The workflow varies the biaxial strain in the (001) plane for BaMg2Pb2 (P4/nmm). It stops when the calculated volume per atom is within 0.1 Å³ of 31.1 Å³. All runs use PET-OMat-S in UPET 0.3.1. Runs are possible only at the following settings: -0.75, 0, +0.75 and +1.5 %.

The starting setting is 0 %. The calculated value there is 31.4 Å³. The value so far is too high. Since stretching a crystal usually gives it more volume, the next setting is taken from the side this points to. That setting is -0.75 %. It gives 31.1 Å³. The target of 31.1 Å³ is reached within the tolerance. The search stops after two runs.